A crystal with the target minimum direct gap among crystals of three elements

Among 12 crystals of three elements, I searched for one whose minimum direct gap equals 1.74 eV to within 0.06 eV, using PBEsol+D3(BJ) calculations in VASP 6.6.1, one candidate at a time. Prior to these calculations, the crystal structures were relaxed with r2SCAN+D3(BJ).

The table below gives the known mean atomic mass for every candidate.

```
candidate  structure  mean atomic mass (u)
Ga5InTe6          Cm                   102
Al3Ga5Se8       P3m1                    66
Sn2SeS3         C2/m                    69
H16Se2C11        P-1                    11
Ge2CO2         I-4m2                    38
GaIn3Te4          Pm                   116
Te2H16C11        P-1                    14
H3C4S         P2_1/c                    10
GaInSe2         P3m1                    86
H2C7S6           P-1                    19
H16C11S2         P-1                     7
Bi2Sb4Te9         Cm                   137
```

For crystals of three elements, earlier calculations show that the minimum direct gap mostly falls as the mean atomic mass rises: a higher mean atomic mass usually comes with a smaller minimum direct gap. This guided my choice. The first candidate is H16Se2C11, whose minimum direct gap comes out as 1.43 eV. To raise the result, I turned to H16C11S2, which has a lower mean atomic mass of 7 u. Its result is 1.71 eV. The search therefore ends here, with this crystal as the one sought.